### Finding the pressure that gives ScTaV2Re2 (Imm2) a chosen volume per atom

Task: find the pressure that gives ScTaV2Re2 (Imm2) a volume per atom of 15.408 Å³, within 0.040 Å³. The answer comes from CHGNet 0.3.0 calculations done in the chgnet package. The search is limited to the settings 0, 4, 8 and 12 GPa, since runs are possible there and nowhere else.

The first setting is 0 GPa, and it gives 16.299 Å³. So far the result is too high. It is known that pressure lowers the volume per atom. This points to 4 GPa as the next setting, which gives 15.994 Å³. By a linear estimate from the last two runs, the target lies at about 11.7 GPa. The next run uses the nearest setting, 12 GPa, and gives 15.410 Å³. This result is close enough to the target, so no further run is needed.